# Strain along [010] under uniaxial stress needed for the target density of SiGeSn2O8 (Cmmm)

Using rigid-ion Morse in LAMMPS 22 Jul 2025, we search for the strain along [010] under uniaxial stress at which the density of SiGeSn2O8 (Cmmm) equals 6.26 g/cm³ within 0.01 g/cm³. The available settings are limited to -0.75, 0, +0.75 and +1.5 %.

Run 1 at 0 % gives 6.23 g/cm³. The value so far is too low. Since stretching a crystal usually lowers its density, the next run used -0.75 %, which gave 6.26 g/cm³. This is within tolerance of the target, so the search ends.